## Determination of the pressure at which Ga2AsP (R3m) attains a target lattice parameter c

For Ga2AsP (R3m), the pressure giving a lattice parameter c of 19.1794 Å, with a tolerance of 0.0080 Å, was searched for. The calculations were carried out at the PBEsol level using VASP 6.6.1. No runs can be carried out except at 0, 0.5, 1, 1.5 and 2 GPa.

Initially, 2 GPa was used, and 19.0661 Å was obtained. A value that is too low has been obtained up to this point. Since pressure usually shortens the lattice parameters, the setting 1.5 GPa is selected next, and the result is 19.1036 Å. The last two results, joined by a straight line, place the target at about 0.49 GPa. At 0.5 GPa, the nearest setting available, 19.1816 Å was obtained. This lies within the tolerance, and the search is ended.